Using VASP at the PBE level, we looked for a crystal among 10 scandium-doped crystals whose gap between filled and empty levels is 3.8 eV, within 0.1 eV, one calculation at a time.

Previous calculations provide the change in volume per atom for every candidate, listed below.

```
candidate   crystal structure                                                             defect  change in volume (%)
LaYO3                   P-3m1                                         Sc-doped, cell of 30 atoms                  -1.3
Y3SiBrN4                P-43m                                         Sc-doped, cell of 36 atoms                  -1.2
ZrO2                 P4_2/nmc                                         Sc-doped, cell of 24 atoms                  -0.1
CuInS2                  I-42d                                         Sc-doped, cell of 32 atoms                  -0.4
Al2GaInN4                 R3m                                         Sc-doped, cell of 32 atoms                  -0.9
Ba2SrTi3O9               Amm2                                         Sc-doped, cell of 30 atoms                   1.3
CaF2                   I4/mmm  Sc-doped, +1% biaxial strain in the (001) plane, cell of 24 atoms                  -1.0
MgAlInO4                  R3m                                         Sc-doped, cell of 28 atoms                   3.0
HfSiO4               I4_1/amd                                         Sc-doped, cell of 36 atoms                   0.4
ZrHfO4                   Cmmm                                         Sc-doped, cell of 24 atoms                   0.4
```

For scandium-doped crystals, earlier results show that a larger change in volume per atom mostly goes with a smaller gap between filled and empty levels. The choice of candidate follows this.

First up is Sc-doped HfSiO4: its gap between filled and empty levels comes out at 0.0 eV. Below the target, hence a smaller change in volume per atom: Sc-doped LaYO3, with -1.3 %, gives 3.8 eV. So this is the one, and the search is complete after two runs.